Target bulk modulus for GaAlN2 (R-3m): search over strain along [0001] under uniaxial stress

The strain along [0001] under uniaxial stress is sought at which GaAlN2 (R-3m) has a bulk modulus of 255.05 GPa, to within 1.00 GPa. The bulk modulus is calculated with PBEsol using Quantum ESPRESSO. Runs can be performed at -0.8, 0, +0.8 and +1.6 %, and at no other setting.

The search starts at 0 %, with a result of 248.81 GPa. Too low so far. The direction cannot be inferred from a single run, so the next run is at +0.8 %, with a result of 242.27 GPa.

A linear estimate based on the last two runs points to about -0.76 %, and the nearest available setting, -0.8 %, yields 255.38 GPa. The deviation from the target is within the tolerance. The search therefore ends.